Finding a target density for Nb2P5 (Pnma) by varying the biaxial strain in the (001) plane

We want to find the biaxial strain in the (001) plane at which Nb2P5 (Pnma) has a density of 4.97 g/cm³, allowing 0.01 g/cm³ either way. Each run is a calculation with SevenNet-0 in SevenNet 0.13.0. Runs are available at -1, -0.5, 0, +0.5 and +1 % and at no other settings.

We start at 0 % and get 5.03 g/cm³. The result is too high, and stretching a crystal usually lowers its density. Following that, we choose +0.5 % for the next run and obtain 5.00 g/cm³. From a linear estimate through the last two runs we get about +1.00 %, so we run at the nearest available setting, +1 %. It gives 4.97 g/cm³. This is within the tolerance of the target, so the search ends here after three runs.